Adjustment of the volume per atom of ScN (rock salt) by variation of share of Sc replaced by Y

This section determines the share of Sc replaced by Y required for ScN (rock salt) to reach a volume per atom of 12.129 Å³ within 0.200 Å³. All runs were performed in VASP 6.6.1 at the PBEsol level. Only the settings 0, 25, 50, 75 and 100 % can be used for the runs.

The first run, at 75 %, gave 13.597 Å³. Being above the target, this value calls for a second run to show which way to go. At 100 %, 14.304 Å³ was obtained. A straight line through the last two runs reaches the target at about 23 %. The nearest available setting, 25 %, gave 12.039 Å³. The target of 12.129 Å³ is thereby met within the tolerance, and the search was stopped.